Finding the strain along [100] under uniaxial stress at which FeCo3Ni3Ru (P-4m2) reaches a target density

The aim of this part is to find the strain along [100] under uniaxial stress at which the density of FeCo3Ni3Ru (P-4m2) reaches 9.16 g/cm³, to within 0.01 g/cm³, using MACE-MPA-0 calculations in MACE. Only the settings -2, -1, 0, +1 and +2 % were available for the runs.

At 0 %, the first calculation gives 9.19 g/cm³. It is known that stretching a crystal usually lowers its density. As the current value was too high, this pointed towards +1 %, and that run returned 9.16 g/cm³. As this falls within the allowed deviation from 9.16 g/cm³, the search stopped here, having taken two runs in total.